For LiInCl4 (R-3m), we search for the pressure that brings the mean nearest-neighbour distance to 2.400 Å, allowing a deviation of 0.007 Å. All runs use PET-OMAD-S in UPET 0.3.1. Only the following settings are available for runs: 0, 2, 4 and 6 GPa.

We begin at 0 GPa and obtain 2.483 Å.

Because pressure usually brings the atoms closer together, a result that is too high points toward 4 GPa. Running at 4 GPa, we obtain 2.404 Å.

That is within the tolerance, and the search is complete.